The question is which share of Ga replaced by Al gives Ga2O3 (R-3c) a lattice parameter a of 4.876 Å, with a tolerance of 0.010 Å. r2SCAN calculations in the unnamed code settle it. The available settings are 0, 25, 50, 75 and 100 %. No other setting can be run.

At 25 %, the first calculation gives 4.929 Å. The value is too high. One run gives no direction, so the next run is at 50 %, giving 4.873 Å.

That result is within the tolerance, and the search stops after two runs. By interpolation between runs, the exact value 4.876 Å corresponds to about 48.7 %.